Among 14 crystals that contain zinc, which one has a shear modulus of 25.91 GPa, within 3.00 GPa? I find out with SevenNet-l3i5 calculations in SevenNet, one crystal at a time.

Before starting, I list the mean nearest-neighbour distance of the candidates, which earlier calculations have already provided.

| candidate | structure | mean nearest-neighbour distance (Å) |
|---|---|---|
| Zn5Cd3S8 | P3m1 | 2.413 |
| MgZnCdO3 | P-3m1 | 2.192 |
| MgZnSi2GeO8 | Cm | 1.726 |
| ZnCr4SiC2 | P-6m2 | 2.125 |
| La2TiZnO6 | Fm-3m | 2.116 |
| CaZnCdO3 | P3m1 | 2.114 |
| Zn2Hg2TeSe2S | P3m1 | 2.539 |
| Zn3CdS3O | Amm2 | 2.245 |
| Mg5Zn2O7 | R-3m | 2.131 |
| Zn5TeSe2S2 | Imm2 | 2.428 |
| CaZn2SnO4 | C2/m | 2.194 |
| MgZnO2 | Cm | 1.993 |
| CaZnCd2O4 | P3m1 | 2.145 |
| Mg5Zn2O7 | I4/mmm | 2.133 |

I choose the candidates using a trend from earlier results: among crystals that contain zinc, the shear modulus is mostly lower where the mean nearest-neighbour distance is larger.

I begin the search with Mg5Zn2O7 (I4/mmm) and obtain 88.40 GPa. This is too high, so I take a crystal with a larger mean nearest-neighbour distance next: Zn5TeSe2S2, whose mean nearest-neighbour distance is 2.428 Å. It gives 22.54 GPa. From a linear estimate through the last two results, I expect the target near a mean nearest-neighbour distance of 2.413 Å. The closest remaining candidate is Zn5Cd3S8, at 2.413 Å. It yields 20.73 GPa. The rule of thumb fails for Zn5Cd3S8, whose result moved away from the target. Clearly mean nearest-neighbour distance does not decide everything. I continue. Since the value is too low, I move to Zn3CdS3O, whose mean nearest-neighbour distance is smaller at 2.245 Å. The result is 16.64 GPa. Against the rule of thumb, Zn3CdS3O takes me further from the target. The mean nearest-neighbour distance alone does not decide the result, and I go on. I need a higher value, so I go to a crystal with a smaller mean nearest-neighbour distance. For MgZnCdO3, with 2.192 Å, I get 56.80 GPa. By a straight line through the two latest results, the target should lie at a mean nearest-neighbour distance near 2.233 Å. The remaining crystal closest to this is CaZn2SnO4 (2.194 Å). Its result is 24.77 GPa. This is the crystal I was looking for, so the search ends after six runs.